We screen 11 crystals that contain gallium for a Debye temperature of 264.5 K, with a tolerance of 20.0 K. Each calculation uses PBEsol in the unnamed plane-wave code and treats a single candidate.

For each candidate, the mean nearest-neighbour distance is known from previous calculations. These values are shown below.

```
candidate       structure  mean nearest-neighbour distance (Å)
Ga3InN4                Cm                                1.967
Al6GaBP8            F-43m                                2.251
Al2Ga3InN6           P31m                                1.931
GaIn3Sb2As2         P-4m2                                2.650
AlGa5N6                R3                                1.923
GaCuSeS                Cc                                2.301
Ba3GaO5            I4/mcm                                2.221
Ga5Sb4As              R3m                                2.584
Al2GaB3P6            P3m1                                2.093
AlGa2Cd3Sb3Te3         Cm                                2.690
Sc4AlGaN6            C2/m                                2.135
```

In earlier results for crystals that contain gallium, a larger mean nearest-neighbour distance usually accompanies a lower Debye temperature. Candidates are chosen with this in mind.

1. Al2GaB3P6 is calculated first. The result is 643.6 K.
2. The result is too high. We therefore pick a crystal with a larger mean nearest-neighbour distance: Ga5Sb4As, at 2.584 Å. It gives 263.6 K.

This lies within the tolerance, so this crystal is the one looked for.